Screening crystals of three elements for density

Among 9 crystals of three elements, one with a density of 3.7 g/cm³ within 0.1 g/cm³ is sought. Candidates are calculated one after another using PBEsol+U in VASP.

The candidates and their previously known mean atomic mass are as follows.

```
candidate        mean atomic mass (u)
Zn5CdS6 (P3m1)                   52.6
Cu2SiO4 (I-42m)                  31.3
Cu2SnO4 (I-42m)                  44.3
Ge2TeS (P4/mmm)                  76.2
WMoO6 (Fm-3m)                    47.0
ZnCdO2 (P4/mmm)                  52.4
Si3GeO8 (P2/m)                   23.7
Mg2GeO4 (I-42d)                  26.5
SiCO4 (F-43m)                    17.3
```

For crystals of three elements, previous results show a higher density in most cases where the mean atomic mass is higher. This relation directs the search.

1. The search begins with Zn5CdS6, whose density comes out as 4.5 g/cm³.
2. As the result exceeds the target, the next candidate has a lower mean atomic mass. This is Cu2SnO4, at 44.3 u, which gives 6.1 g/cm³.
3. The calculation for Cu2SnO4 contradicts the rule of thumb, moving the result away from the target. Other factors besides the mean atomic mass play a role, and the search continues. A result above the target calls for a crystal with a lower mean atomic mass. The next candidate, SiCO4 (17.3 u), gives 2.2 g/cm³.
4. A linear estimate from the last two results puts the target near a mean atomic mass of 27.7 u. The nearest remaining candidate is Mg2GeO4, at 26.5 u, which yields 3.6 g/cm³.

This meets the target: Mg2GeO4 gives 3.6 g/cm³. The search took four runs.